The aim is to find, among 11 crystals of four elements, one with a Fermi velocity of 3.152 ×10⁵ m/s within 0.100 ×10⁵ m/s. Candidates are calculated one at a time with LDA in VASP 6.6.1. The structures used were those relaxed previously with r2SCAN, a separate method. The mean atomic mass is already known for each candidate and is listed below.

| candidate | mean atomic mass (u) |
|---|---|
| TiMoSiC (R3m) | 45.98 |
| TaMoSiC (R3m) | 79.25 |
| CoNiSiGe (Pmm2) | 54.59 |
| ZrMoSiC (R3m) | 56.82 |
| TaNbSiC (R3m) | 78.49 |
| CuGeAsSe (R3m) | 72.52 |
| TiAlCoCu (Pmm2) | 49.33 |
| LiMgPdSn (F-43m) | 64.09 |
| HgPbSeS (P4/mmm) | 129.71 |
| NbMoSiC (R3m) | 57.24 |
| HfMoSiC (R3m) | 78.63 |

For crystals of four elements, previous results indicate that the Fermi velocity is mostly higher where the mean atomic mass is higher. Candidates are chosen accordingly.

1. Starting with TaMoSiC, the result is 3.744 ×10⁵ m/s.
2. This is too high, so a crystal with a lower mean atomic mass is taken next: CuGeAsSe, whose mean atomic mass is 72.52 u. It gives 4.258 ×10⁵ m/s.
3. Against the rule of thumb, CuGeAsSe lies further from the target. Other factors besides the mean atomic mass evidently play a part, and the search goes on. As the value is above the target, NbMoSiC is tried next, having a lower mean atomic mass (57.24 u). It yields 3.481 ×10⁵ m/s.
4. By a linear estimate from the last two results, the target corresponds to a mean atomic mass of about 50.77 u. The nearest remaining candidate is TiAlCoCu, at 49.33 u. It gives 3.112 ×10⁵ m/s.

With the target at 3.152 ×10⁵ m/s, this result is close enough, and the search concludes with this crystal.